The aim here is to find the share of As replaced by Sb at which Be2SiSnAs4 (I-4) has a Debye temperature of 407.0 K, to within 5.0 K. The runs were done with r2SCAN in VASP. Bear in mind that we can only look at 0, 25, 50, 75 and 100 %, since those are the settings for which runs can be done here.

The first run, at 25 %, gives 372.5 K. That is too low, and one run alone does not show which way to move, so a second run was made at 50 %. It gives 346.6 K. The last step went the wrong way, so the next run is at 0 %, on the other side. It gives 404.8 K. The search is finished: the result lies within the tolerance, reached in three runs.